## Search over share of Sn replaced by Zr for a given shear modulus of SnO2 (Pa-3)

This search varies the share of Sn replaced by Zr for SnO2 (Pa-3). The target shear modulus is 163 GPa, within 2 GPa. Each run is a calculation with rigid-ion Morse in LAMMPS 22 Jul 2025. Calculations can be done at 0, 25, 50, 75 and 100 % and at no other setting.

Run 1 is at 50 %. It gives 138 GPa. Too low. With one run, the way to go is unclear. The second run, at 75 %, gives 142 GPa.

Right direction, too short a step. Next run further on, at 100 %: 162 GPa. The target 163 GPa is met within the tolerance. The search ends here.